Step by step: choosing the biaxial strain in the (0001) plane for a wanted mean nearest-neighbour distance in Al4TeSeS2 (P3m1)

The task was to find the biaxial strain in the (0001) plane that brought the mean nearest-neighbour distance of Al4TeSeS2 (P3m1) to 2.4404 Å, within 0.0009 Å. Each run was a PBE+D3(BJ) calculation done in VASP. We restricted ourselves to 0, +0.5, +1 and +1.5 %, because no calculations could be carried out at any other setting.

We began with a run at 0 %, which gave 2.4386 Å. We were too low at this stage. Since stretching a crystal usually moves its atoms apart, we moved to +1 %, on the side that should correct this. That run gave 2.4478 Å.

Between 0 % and +1 % the value had crossed the target. A run at +0.5 %, between the two, gave 2.4432 Å. The results for 0 % and +0.5 % lay on either side of the target of 2.4404 Å, but each was outside the tolerance. Because 0 % and +0.5 % were adjacent settings, the search stopped here. The nearest result came from 0 %, at 2.4386 Å. Interpolating linearly, we found that the target would be met at about +0.20 %.